We sought the share of Te replaced by Se at which the lattice parameter c of IrTe2 (C2/m) reaches 5.3757 Å within 0.0100 Å, using PET-MAD-S 1.6 calculations in UPET 0.3.1. Calculations are available only at the following settings: 0, 16.7, 66.7, 83.3 and 100 %.

We began at 83.3 %, which yields 5.1304 Å.

This is too low, and since the direction of change is not yet known, a second run was made at 100 %. It gives 5.0347 Å.

From a linear estimate based on the last two runs, the target should be reached near 40 %. The run at 16.7 %, the nearest available setting, gives 5.3493 Å.

The direction was correct but the step too small, and a further run at 0 % yields 5.4115 Å.

Although the target of 5.3757 Å is bracketed by the results at the adjacent settings 0 % and 16.7 %, neither result lies within the tolerance. Of the two, 16.7 % comes closest, giving 5.3493 Å. Interpolating linearly between them places the target near 10 %.